Which share of Br replaced by Cl gives the wanted mean nearest-neighbour distance for BeBr2 (Ibam)

To find the share of Br replaced by Cl that gives BeBr2 (Ibam) a mean nearest-neighbour distance of 2.120 Å (within 0.008 Å), I ran VASP with rev-vdW-DF2 at several settings. The calculations can only be done at 0, 25, 50, 75 and 100 %, so those are the values to pick from.

At 50 %, the result was 2.088 Å. That was below the target, and one run can't show the direction. A second run at 0 % gave 2.198 Å.

A straight line through the last two runs reaches the target at about 35 %. The nearest available setting is 25 %. It gave 2.116 Å. So 25 % does it, with 2.116 Å. In total I needed three runs.